To find the strain along [001] under uniaxial stress that brings the effective hole mass of Ti2GeSnO8 (Pmmm) to 1.602 mₑ (within 0.005 mₑ), I ran a series of PBEsol calculations with VASP 6.6.1. The choice is limited to -0.8, 0, +0.8 and +1.6 %, so any answer has to be one of those.

I started at 0 %, which gives 1.627 mₑ.
Too high, but a single run doesn't show the trend. A second run at -0.8 % gives 1.603 mₑ.
The result is within the tolerance around the target, which ends the search after two runs.